This search looks for the share of Sc replaced by Al that brings the volume per atom of YSc4GaN6 (C2) to 10.85 Å³, within 0.10 Å³, using MACE-MPA-0 in MACE 0.3.16. Runs are possible only at 0, 25, 50 and 100 %.

The first run, at 25 %, gives 11.39 Å³. Too high. With one point the direction is unknown, so the next run is at 0 %, giving 11.78 Å³.

The last two runs give a linear estimate of about 60 %. Nearest available: 50 %, with 10.86 Å³. Target reached within the tolerance after three runs, so no further runs are needed.